The task is to find a crystal with a band gap of 1.0 eV, within 0.2 eV, among 12 crystals of three elements. Calculations run one by one with B3LYP in the unnamed code. Before these calculations, the geometries were relaxed with PBE.

Each candidate's mean atomic mass is known in advance:

| candidate | mean atomic mass (u) |
|---|---|
| HfCdO3 (Cm) | 68 |
| ScBS3 (R-3c) | 30 |
| CoCO3 (R-3c) | 24 |
| ScIn5N6 (Pmm2) | 59 |
| Al2BiAs (P-4m2) | 84 |
| In5AsP4 (R3m) | 77 |
| LiNbO3 (R3c) | 30 |
| ZrSi6C7 (R3m) | 25 |
| Y2Si2O7 (C2/m) | 31 |
| In2Si2O7 (C2/m) | 36 |
| Zr3HfO8 (P-4m2) | 48 |
| Zr3HfS8 (P-4m2) | 59 |

Among crystals of three elements, a higher mean atomic mass mostly goes with a smaller band gap. This is known from earlier results. The search uses it to pick candidates.

Candidate 1 is In2Si2O7. The calculated band gap is 4.7 eV. The result is above the target. HfCdO3 has a higher mean atomic mass (68 u) and is tried next. It gives 3.9 eV. The value is too high, so the search moves to a higher mean atomic mass. Al2BiAs has 84 u, and its result is 1.0 eV. This is the crystal that was looked for. The search ends here.